At which pressure does the lattice parameter c of MgPbSe2 (I4/mcm) reach 6.969 Å, within 0.007 Å? To answer this I ran calculations with MACE-MPA-0 in MACE 0.3.16. Only the settings 0, 1, 2 and 4 GPa can be run, and no values in between.

At 0 GPa, the first calculation gave 7.029 Å.
With the result too high, I relied on the fact that pressure usually shortens the lattice parameters. That points towards 1 GPa, which gave 6.988 Å.
This was a step in the right direction but not a sufficient one, so I went on to 2 GPa. It gave 6.952 Å.
The target of 6.969 Å falls between the results for the neighbouring settings 1 GPa and 2 GPa. Since neither result is within the tolerance, no setting qualifies. The best available is 2 GPa, with 6.952 Å, and a linear estimate between the two results gives about 1.5 GPa.